Using PBEsol in VASP, we searched for the biaxial strain in the (001) plane giving a band gap of 0.574 eV for AlIn3As2P2 (Cm), to within 0.005 eV. Only the settings -2, -1, 0, +1 and +2 % were accessible to the calculations.

A first run at 0 % gave 0.558 eV. The value was below the target, and the direction was not yet known, so we tried -1 % next. This gave 0.582 eV. No setting met the tolerance. The target of 0.574 eV lay between the results for -1 % and 0 %, which are neighbouring settings, but neither was close enough. The closest was -1 %, at 0.582 eV, and a straight line between the two results reached the target at about -0.7 %.